Among 12 crystals of space group P2/m that contain nickel, we search for a Debye temperature of 497.5 K, with a tolerance of 10.0 K. The Debye temperature is calculated for one candidate after another, with PET-OMat-S in UPET. Below is the known mean atomic mass for each candidate.

\begin{tabular}{lr}
\hline
candidate & mean atomic mass (u) \\
\hline
Co2NiRuSi8 & 41.9 \\
Co4NiCu2Ru & 65.3 \\
Al2CoNi & 42.9 \\
NiAu3Sn4 & 140.6 \\
CoNi2Pt3 & 126.9 \\
Ni4Hg3Sn3 & 119.3 \\
FeNiPt2 & 126.2 \\
Mn2FeNi & 56.1 \\
Al8CoNi4Rh & 43.7 \\
Fe5Co2Ni3 & 57.3 \\
CoNiRu2Si8 & 45.4 \\
Al8Cd2NiPt & 57.9 \\
\hline
\end{tabular}

The choice was guided by earlier results for crystals of space group P2/m that contain nickel. In that group, those with a higher mean atomic mass mostly have a lower Debye temperature. The first candidate is Mn2FeNi. Its Debye temperature comes out as 483.2 K. Since the result is too low, we look for a lower mean atomic mass. CoNiRu2Si8 has 45.4 u. Its result is 353.1 K. CoNiRu2Si8 did not behave as expected. Its result is further from the target. This shows that mean atomic mass is not the only factor. We keep searching. Since the result is too low, we look for a lower mean atomic mass. Al2CoNi has 42.9 u. Its result is 496.0 K. The value is close enough to 497.5 K. This crystal is the answer.